This search looks among 13 crystals of space group R-3m that contain nitrogen for one whose mean nearest-neighbour distance equals 2.2119 Å, within 0.0080 Å. Candidates are calculated one after the other with SCAN in VASP. The candidates are listed below together with their mean atomic mass, which does not need to be calculated.

```
candidate,mean atomic mass (u)
Zr5C2N3,52.22
NaTaN2,57.99
Zr3Mo2N5,53.56
Zr2Hf2TiN5,65.73
Ti5C2N3,30.54
MgTiN2,25.05
GaAlN2,31.18
CaCN2,20.03
InAlN2,42.45
GaInN2,53.14
Zr2Hf3N5,78.80
Zr2Mo3N5,54.03
ScGaN2,35.67
```

Previous results for crystals of space group R-3m that contain nitrogen point to a common trend, in which candidates with a higher mean atomic mass mostly have a larger mean nearest-neighbour distance. This trend is used to pick the next candidate. For the first candidate, GaInN2, the calculation gives 2.1895 Å. The last result falls short of the target, so Zr2Mo3N5 is calculated next, with a higher mean atomic mass of 54.03 u. It gives 2.1936 Å. The result is below the target. The search therefore moves to a crystal with a higher mean atomic mass, NaTaN2 (57.99 u), which gives 2.1968 Å. By a straight line through the two latest results, the target lies near a mean atomic mass of 76.68 u. So next is Zr2Hf3N5, at 78.80 u: 2.2413 Å. From the last two points, a straight line predicts a mean atomic mass of roughly 65.05 u. The nearest remaining crystal is Zr2Hf2TiN5, with 65.73 u. It yields 2.2276 Å. The search over five runs did not find the crystal it was looking for. Based on the guiding rule and the values obtained, its mean atomic mass should lie between 57.99 u and 65.73 u. No untried candidate falls in this window. The value closest to the aim was 2.1968 Å, for NaTaN2.